### Finding the biaxial strain in the (0001) plane at which Mo2TeSeS2 (P3m1) reaches a chosen band gap

Using VASP with HSE06, several runs were made to find the biaxial strain in the (0001) plane at which Mo2TeSeS2 (P3m1) has a band gap of 0.96 eV, allowing a difference of 0.01 eV. A separate method, rev-vdW-DF2, was used to relax the crystal structures before these calculations were made. Only a fixed set of settings is available for the runs, namely -3, -2, -1 and 0 %.

The value at 0 %, the first setting tried, is 0.85 eV. Since the first result was too low and it came from the setting at the very end of the range, the search had to move in the only direction left. This led to -1 %, which gave 0.88 eV.

Drawing a straight line through the last two results puts the target at about -3.7 %. The closest available setting is -3 %, and there the value is 0.96 eV. This meets the target of 0.96 eV within the tolerance, and the search ends.

Below, the runs are shown together in one table, in the same order as they were carried out.

| strain (%) | band gap (eV) |
|---|---|
| 0 | 0.85 |
| -1 | 0.88 |
| -3 | 0.96 |